Screening germanium-doped crystals for a required substitution energy

Among 11 germanium-doped crystals, we want the one whose substitution energy lies within 0.060 eV of 3.812 eV. We calculate the substitution energy for one candidate at a time with PBE+D3(BJ), using GPAW 26.7.0.

The changes in volume per atom of the candidates, known from earlier calculations, are as follows:

```
candidate   crystal structure                                                                 defect  change in volume (%)
VSbS4                   P-6m2                                             Ge-doped, cell of 24 atoms                  −4.1
Al4TeSeS2                P3m1                                             Ge-doped, cell of 32 atoms                  −0.3
SnSe2               CdI2 type                                             Ge-doped, cell of 27 atoms                  −1.2
GaInTeSe                 P3m1                                             Ge-doped, cell of 32 atoms                   0.4
GaS                  P6_3/mmc  Ge-doped, −2.25% biaxial strain in the (0001) plane, cell of 32 atoms                   0.0
Ga2SeS                   P3m1                                             Ge-doped, cell of 32 atoms                   0.6
Al3Ga5Se8                P3m1                                             Ge-doped, cell of 48 atoms                   0.3
Ga3InSe2S2               P3m1                                             Ge-doped, cell of 32 atoms                  −0.5
NbVSe4                  P-6m2                                             Ge-doped, cell of 24 atoms                   2.3
Ga4Te2SeS                P3m1                                             Ge-doped, cell of 32 atoms                   0.5
Bi2Sb2Te5S                 Cm                                             Ge-doped, cell of 30 atoms                  −1.5
```

For germanium-doped crystals, previous results indicate that the substitution energy mostly rises with the change in volume per atom: a larger change in volume per atom tends to mean a higher substitution energy. The choice of candidate follows this trend.

First up is Ge-doped Ga4Te2SeS, with a calculated substitution energy of 1.348 eV.

To bring the value up toward the target, we try a larger change in volume per atom. Ge-doped NbVSe4, at 2.3 %, gives 3.811 eV.

That result is within the tolerance, so this crystal is the one sought.